Finding the biaxial strain in the (0001) plane at which ScAl3O6 (P-3m1) reaches a chosen band gap

We wish to determine the biaxial strain in the (0001) plane that brings the band gap of ScAl3O6 (P-3m1) to 3.99 eV, to within 0.01 eV. The calculations are made in VASP with PBEsol. It should be kept in mind that runs are possible at -3, -2, -1 and 0 % and at no other settings.

The first run, at 0 %, gives 4.11 eV. Since the first run sat at the edge of the available settings and its value was too high, the remaining settings all lie on one side. Of these, −1 % is tried next and gives 4.05 eV. If we draw a straight line through the last two runs, it meets the target at roughly −2.0 %. We therefore take the nearest available setting, −2 %, and obtain 3.99 eV. The value agrees with the target of 3.99 eV within the tolerance, which concludes the search after three runs.